Using MACE with MACE-MPA-0, we searched for the biaxial strain in the (010) plane that brought the mean nearest-neighbour distance of AlInO3 (Cm) to 1.9094 Å, within a tolerance of 0.0010 Å. Only the settings -1, 0, +1 and +2 % were available for the calculations.

At 0 %, the initial run resulted in 1.9061 Å.

It is known that stretching a crystal usually moves its atoms apart. As the current value was too low, +1 % was tried next and yielded 1.9134 Å. The search ended without a match. The neighbouring settings 0 % and +1 % bracketed the target of 1.9094 Å, yet both results were outside the tolerance. 0 % came closest, at 1.9061 Å, and a straight line between the two results reached the target at roughly +0.5 %.